This search looked for a crystal among 11 crystals of space group C2 whose effective hole mass came to 0.5 mₑ within 0.1 mₑ, calculating each candidate in turn with PBE+D3 in CP2K. Values of the band gap, taken from earlier calculations, were available for all candidates and are listed below.

| candidate | band gap (eV) |
|---|---|
| Zn6Te2Se3S | 1.14 |
| As4S3O3 | 2.07 |
| SiSe2 | 1.23 |
| Si3CO8 | 6.26 |
| Sb4S3O3 | 1.34 |
| Mg2Cd2Te3Se | 1.25 |
| SiS2 | 2.05 |
| Hg3SeS2 | 0.77 |
| Zn6TeSe3S2 | 1.31 |
| Bi4S3O3 | 0.50 |
| MgGeSn2N4 | 0.83 |

In earlier results for crystals of space group C2, those with a larger band gap had mostly shown a larger effective hole mass. The candidates were selected on this basis.

The first candidate, Hg3SeS2, gave an effective hole mass of 1.2 mₑ. Since the value was above the target, the search moved to a smaller band gap with Bi4S3O3, at 0.50 eV, which gave 0.5 mₑ. This crystal met the tolerance, and the search stopped after two runs.